The question addressed here is at which biaxial strain in the (001) plane the volume per atom of Si3GeC2 (Cc) reaches 13.01 Å³, within 0.05 Å³. It is answered by PBEsol calculations in GPAW. Runs can be performed at -2.4, -1.2, 0, +1.2 and +2.4 % and at no other settings.

A first calculation at 0 % gives 13.27 Å³. The current value is too high. It is known that stretching a crystal usually gives it more volume. The search therefore moves to -2.4 %, which yields 12.74 Å³. From a linear estimate based on the last two runs, the target lies at about -1.2 %. The next run is therefore made at -1.2 %, the nearest available setting, and gives 13.00 Å³. This value meets the target of 13.01 Å³ within the tolerance, and no further run is needed.